To find which of 14 crystals of space group R3m reaches a volume per atom of 26.7 Å³ within 0.6 Å³, candidates are calculated in turn with r2SCAN in VASP 6.6.1.

The mean atomic mass of each candidate is known beforehand and appears in the table below.

| candidate | mean atomic mass (u) |
|---|---|
| HfV4CN4 | 45.0 |
| MnCdSe2 | 81.3 |
| In4CdP4Se | 77.5 |
| LaAlO3 | 42.8 |
| HgPbS2 | 118.0 |
| ZnCdSeS | 72.2 |
| Al3B2Sb3As2 | 61.8 |
| CuGeP2 | 49.5 |
| Zn3Cd2Se4S | 76.9 |
| In5Sb4P | 109.2 |
| Sc2AlIn2N5 | 41.7 |
| Si3Ge3PbC | 65.2 |
| AlIn4N5 | 55.6 |
| AlAgSe2 | 73.2 |

In earlier results for crystals of space group R3m, candidates with a higher mean atomic mass have mostly had a larger volume per atom. This is used here to narrow the choice.

1. The first candidate is Sc2AlIn2N5, and its volume per atom comes out as 11.3 Å³.
2. The result lies below the target, so the next choice is MnCdSe2, with a higher mean atomic mass of 81.3 u. This gives 27.3 Å³.

Its result matches the target of 26.7 Å³ within the tolerance, so the search stops after two runs with this crystal.